At which share of Se replaced by S does the density of BeSe (zinc blende) come to 2.29 g/cm³, within 0.09 g/cm³? Calculations with BLYP in VASP are used to answer this. Calculations are available only at the following settings: 0, 25, 50, 75 and 100 %.

The first run, at 25 %, gives 3.68 g/cm³. The result exceeds the target. To establish the direction, a second run is made at 50 %. It gives 3.26 g/cm³. Not far enough yet, though in the right direction. At 75 %, further along, the result is 2.80 g/cm³. The result approached the target without reaching it. The next run, at 100 %, continues in that direction and gives 2.28 g/cm³. This meets the target within the tolerance. In total, four runs were needed. An interpolation between runs places exactly 2.29 g/cm³ at about 99.5 %.

The runs described above are given in the table below in chronological order.

```
share replaced (%)  density (g/cm³)
25                             3.68
50                             3.26
75                             2.80
100                            2.28
```